# Search for a target ionisation energy among films with (100) faces

Which of 11 films with (100) faces has an ionisation energy of 4.90 eV, within 0.10 eV? To answer this, the ionisation energy is calculated for one candidate at a time with PBE+D3(BJ) in GPAW. The crystal structures were relaxed beforehand with PBEsol. Values of the band gap, taken from earlier calculations, are shown for every candidate in the table.

\begin{tabular}{lrrr}
\hline
candidate & crystal structure & film & band gap (eV) \\
\hline
MgPbO2(100) & P4/nmm & 8.0 Å & 1.8 \\
SiGeO4(100) & Cmmm & 9.1 Å & 2.4 \\
Al2InAsP2(100) & Imm2 & 4.0 Å & 2.0 \\
Sb2PClO(100) & P4/nmm & 7.8 Å & 0.5 \\
Ga2O3(100) & C2/m & 6.0 Å & 2.2 \\
In2CuAgS4(100) & I-4 & 5.6 Å & 0.9 \\
AlGa2Sb3(100) & Imm2 & 8.7 Å & 0.6 \\
Mg3H2Br2Cl2(100) & – & 7 Å, Br at the surface & 4.1 \\
GaInO3(100) & C2/m & 6.4 Å & 2.0 \\
In2Te5(100) & I4/m & 12.0 Å & 0.9 \\
Cu2GeSe3(100) & Imm2 & 4.0 Å & 0.5 \\
\hline
\end{tabular}

Among films with (100) faces, a larger band gap has mostly gone with a higher ionisation energy in earlier results. The choice of candidate follows this.

For the first candidate, Ga2O3(100), the ionisation energy comes out as 7.17 eV.

A smaller band gap is needed after this high result, and Cu2GeSe3(100), at 0.5 eV, is calculated next, giving 4.70 eV.

Joining the last two results by a straight line gives a band gap of roughly 0.6 eV for the target. With a band gap of 0.6 eV, AlGa2Sb3(100) is the closest of those left, and its result is 4.63 eV.

The result for AlGa2Sb3(100) moved away from the target, against the rule of thumb, so the band gap is not all that determines the outcome. The search continues. Because the last result is too low, In2CuAgS4(100) is chosen next for its larger band gap, 0.9 eV. It yields 4.97 eV.

In total four runs were needed to find the crystal that was looked for.